# Selecting among crystals that contain iodine by formation energy

Here the aim is to find, among 14 crystals that contain iodine, one with a formation energy of -0.43 eV/atom, within 0.03 eV/atom. The calculations use rVV10 in the unnamed plane-wave code and cover one candidate at a time. Earlier calculations give the mean nearest-neighbour distance for every candidate. They are listed below.

```
candidate    structure  mean nearest-neighbour distance (Å)
ZnSb2P2I2          R3m                               2.7280
YPbAsI2          P-6m2                               3.0947
Al4Ga2As3I3         Cm                               2.5591
SnI2              R-3m                               3.2336
InPbAsI2         P-6m2                               3.0147
Ga2IN             P3m1                               2.5349
BaI2              R-3m                               3.4740
YPbPI2           P-6m2                               3.0546
AsTeI             P3m1                               2.9414
PdIClO8             R3                               1.7091
YPbSbI2          P-6m2                               3.2057
Ge3I5Br           P3m1                               3.0153
Ga2AsI            P3m1                               2.6919
CdGe2I6          P-3m1                               3.0514
```

The choice is guided by earlier results. For crystals that contain iodine, those with a larger mean nearest-neighbour distance mostly show a lower formation energy.

1. The first calculation is for Ga2IN. Its formation energy is -0.07 eV/atom.
2. This lies above the target. A crystal with a larger mean nearest-neighbour distance is tried next: ZnSb2P2I2, at 2.7280 Å. The result is -0.10 eV/atom.
3. This is too high. So the next candidate should have a larger mean nearest-neighbour distance. It is InPbAsI2, with a mean nearest-neighbour distance of 3.0147 Å. It gives -0.41 eV/atom.

The value is close enough to -0.43 eV/atom. This crystal is therefore the answer.